Which of the 11 crystals that contain antimony has a mean nearest-neighbour distance of 2.971 Å, within 0.020 Å, is found by calculating candidates in turn with PET-OMat-S in UPET. Known in advance for every candidate: the mean atomic mass.

```
candidate	structure	mean atomic mass (u)
Ga6Sb3As2P	P3m1	80.37
Al3In3Sb4P2	Cm	81.20
AlGa2SbAs2	I-4m2	73.01
AlIn2SbP2	I4mm	73.39
Ga8AuSb	C222	87.65
InAlSb2	F-43m	96.33
MnCdSb2	P4/nmm	102.72
Mn2InNi4Sb	R-3m	72.65
InNiPdSb	Pmn2_1	100.42
Sr2VSbO6	Amm2	44.39
AuSn2Sb	P-3m1	139.04
```

The choice is guided by earlier results for crystals that contain antimony: in these, a higher mean atomic mass mostly comes with a larger mean nearest-neighbour distance. InAlSb2 is calculated first and gives 2.751 Å. The last result is too low, so the next candidate has a higher mean atomic mass: MnCdSb2, with 102.72 u. It gives 2.917 Å. Too low, so a higher mean atomic mass is chosen: AuSn2Sb, at 139.04 u. Result: 2.983 Å. This crystal meets the target 2.971 Å within the tolerance, so it is the one sought. The search ends after three runs.